This search looks for the share of Bi replaced by Sb that brings the lattice parameter a of Bi2Se3 (single layer) to 4.116 Å, to within 0.006 Å, using PBEsol calculations in VASP. Calculations can be performed at 0, 16.7, 66.7, 83.3 and 100 % only.

The first run, at 83.3 %, gives 4.019 Å.
With one result too low and no direction known, the next run goes to 66.7 %. It gives 4.040 Å.
The last two runs define a straight line that meets the target at about 7 %. The nearest possible setting, 0 %, yields 4.114 Å.
With this result inside the tolerance, the workflow finishes after three runs.